This section describes how I searched for the shear strain between [110] and [001] at which the mean nearest-neighbour distance of AlP (zinc blende) equals 2.3561 Å within 0.0009 Å, with calculations at the PBEsol level in the unnamed code. Only 0, +1.5, +3 and +4.5 % can be used as settings.

Starting at +4.5 %, I obtain 2.3506 Å. The value from the first run, taken at an end of the range, was too low. The settings left to try all lie on the same side of it. Of these, +1.5 % is next, with a result of 2.3625 Å. A linear estimate from the last two points gives about +3.1 %, so I chose the nearest available setting, +3 %. This yields 2.3564 Å. This falls within the tolerance, which ends the search after three runs.